The aim of this series of runs is to find the strain along [001] under uniaxial stress at which the volume per atom of NiPtSiGe (Pmn2_1) reaches 14.558 Å³, within 0.004 Å³. Each run is a CHGNet 0.3.0 calculation in the chgnet package. Because runs are possible only at -1.6, -0.8, 0, +0.8 and +1.6 %, any setting outside this list lies beyond what the data set can address.

The first run, at 0 %, gives 14.592 Å³. The value so far was too high, and since stretching a crystal usually gives it more volume, the search moved to -1.6 %, which gave 14.550 Å³. The target now lies between the results at -1.6 % and 0 %, so the next run is at -0.8 %, between the two, and gives 14.568 Å³. No available setting gives a result within the tolerance of the target. The two neighbouring settings -1.6 % and -0.8 % bracket 14.558 Å³, and the closer of them, -1.6 %, gives 14.550 Å³. A straight line between their results would reach the target at about -1.24 %.